A target minimum direct gap among crystals that contain sulfur

This entry looks for a minimum direct gap of 1.516 eV, to within 0.060 eV, among 11 crystals that contain sulfur, calculating one candidate at a time with PBEsol+D3(BJ) in Quantum ESPRESSO. Relaxation of the structures was done separately, with PBE, ahead of these runs.

For guidance, the table gives the known mean atomic mass of every candidate.

\begin{tabular}{lr}
\hline
candidate & mean atomic mass (u) \\
\hline
ZnS (NiAs type) & 48.72 \\
CdS (P6\_3mc) & 72.23 \\
Mg3Zn3Se5S (Cm) & 58.00 \\
ZnS (R3m) & 48.72 \\
Ba4Cu2S3O3 (Cm) & 68.38 \\
Al2CdS4 (spinel) & 42.09 \\
ZnS (P6\_3mc) & 48.72 \\
Cd3PbSe2S2 (Pm) & 95.81 \\
Zn4SeS3 (P3m1) & 54.58 \\
ZnCd2S3 (Imm2) & 64.40 \\
MgS (P6\_3mc) & 28.18 \\
\hline
\end{tabular}

Among crystals that contain sulfur, a higher mean atomic mass has mostly gone with a smaller minimum direct gap in earlier results, so the choice is made with that in mind.

For Al2CdS4, the first candidate, the calculated minimum direct gap is 2.345 eV. The result lies above the target, so the search moves to a higher mean atomic mass. ZnCd2S3, at 64.40 u, gives 1.072 eV. The linear estimate from the last two results is a mean atomic mass of about 56.62 u. Of the crystals left, Mg3Zn3Se5S, at 58.00 u, is nearest, and it gives 1.494 eV. Found it. This crystal meets the tolerance after three runs.